My aim is a crystal among 11 crystals that contain carbon with a mean nearest-neighbour distance of 2.0775 Å, give or take 0.0100 Å. I run MACE-MPA-0 calculations in MACE for one candidate after another. The candidates are listed below with their known values of mean atomic mass.

| candidate | mean atomic mass (u) |
|---|---|
| Nb2Si3C5 (R3m) | 33.01 |
| HfTa7C5 (R3m) | 115.78 |
| Ti2Si3Sn2C3 (R3m) | 45.34 |
| Ta2CrC3 (Immm) | 74.99 |
| Ta2W2C3N (Fmm2) | 97.45 |
| ZrHfAl4C5 (R3m) | 39.79 |
| Hf3Mo3CN5 (P3m1) | 75.45 |
| SiSn5C6 (P31m) | 57.81 |
| Zr2Ti2MoC5 (R3m) | 43.42 |
| Si5SnC6 (P3m1) | 27.60 |
| Si4Ge4SnC (Imm2) | 53.36 |

Earlier results for crystals that contain carbon show that those with a higher mean atomic mass mostly have a larger mean nearest-neighbour distance, and I used this to guide my choice. The first candidate is Ta2CrC3, with a mean nearest-neighbour distance of 2.1534 Å. Above target, so the next candidate is SiSn5C6, with a lower mean atomic mass of 57.81 u. It gives 2.0722 Å. With this result, I have found the crystal I was looking for, after two runs.